Which of 12 crystals of space group Im-3m has a bulk modulus of 90.41 GPa, within 5.00 GPa, was determined by calculating the bulk modulus of the candidates one by one with PET-OMat-S in UPET. Values of the mean nearest-neighbour distance are available from earlier calculations for all candidates and are collected in the following table.

```
candidate	mean nearest-neighbour distance (Å)
Al4NiRu3	2.5777
La4Al3FeO12	2.0589
LiMg3Ag4	2.8612
Mg7Pd3	2.7302
Ti4Fe3Co	2.5632
Li3ZnAg4	2.7414
Co4SiGe3	2.5047
ScZn3Ag4	2.8281
Se3S	2.7723
Zn4Cr3Cu	2.6435
AlGa3Co4	2.4889
Al12Cu3Pt	2.7499
```

For crystals of space group Im-3m, earlier results indicate that the bulk modulus is mostly lower when the mean nearest-neighbour distance is larger. This relation was applied in selecting the candidates.

For LiMg3Ag4, the first candidate, the bulk modulus was calculated as 57.36 GPa. This result is too low, so a crystal with a smaller mean nearest-neighbour distance was chosen next: Mg7Pd3, whose mean nearest-neighbour distance is 2.7302 Å. It gave 57.75 GPa. The value being below the target, the next candidate was Al4NiRu3, which has a smaller mean nearest-neighbour distance (2.5777 Å). It gave 188.18 GPa. A straight line through the last two results put the target at a mean nearest-neighbour distance of about 2.6920 Å. Of the candidates left, Zn4Cr3Cu came nearest, at 2.6435 Å, and gave 93.28 GPa. With this value, the crystal sought was found, and no further candidates were examined.